The question addressed here is which of 11 crystals that contain yttrium has a maximum zone-centre phonon frequency without LO shift of 347 cm⁻¹, within 10 cm⁻¹. The maximum zone-centre phonon frequency without LO shift is calculated with MACE-MPA-0 in MACE 0.3.16, one candidate at a time.

The following table lists the bulk modulus of the candidates, taken from earlier calculations.

| candidate | structure | bulk modulus (GPa) |
|---|---|---|
| LuYAl2O6 | Imm2 | 178.8 |
| Y4PClO4 | P2/m | 94.0 |
| YAgPt2O4 | I4/mmm | 170.8 |
| YGaO3 | P6_3/mmc | 159.9 |
| KYMgN2 | P-4m2 | 43.3 |
| YScIn2N4 | R-3m | 135.6 |
| Y4P2S3 | P-6m2 | 69.7 |
| Y3ScO | Pm-3m | 67.9 |
| YSc3AlN5 | R3m | 191.6 |
| YSc2GaN4 | R-3m | 179.6 |
| Y2GaInS6 | P-6m2 | 67.4 |

The choice is guided by earlier results for crystals that contain yttrium, in which those with a higher bulk modulus mostly also have a higher maximum zone-centre phonon frequency without LO shift. Starting with YAgPt2O4, the calculation gives a maximum zone-centre phonon frequency without LO shift of 632 cm⁻¹. This is too high, so a crystal with a lower bulk modulus is taken next: Y2GaInS6, whose bulk modulus is 67.4 GPa. It gives 343 cm⁻¹. The result matches the target of 347 cm⁻¹, so this is the crystal that was looked for.